### Exercise: setting the volume per atom of La2O3 (P-3m1) by changing the strain along [0001] under uniaxial stress

We want to know at which strain along [0001] under uniaxial stress the volume per atom of La2O3 (P-3m1) comes to 16.30 Å³, allowing 0.02 Å³ either way. SevenNet-l3i5+D3(BJ) calculations in SevenNet will tell us. The available runs cover -2, -1, 0, +1 and +2 %, and no other settings.

Our first run is at 0 %. The result is 16.21 Å³.

At this point the result is too low, and stretching a crystal usually gives it more volume. The search therefore continues with +1 %, which yields 16.29 Å³. This is within the tolerance, so the search ends here.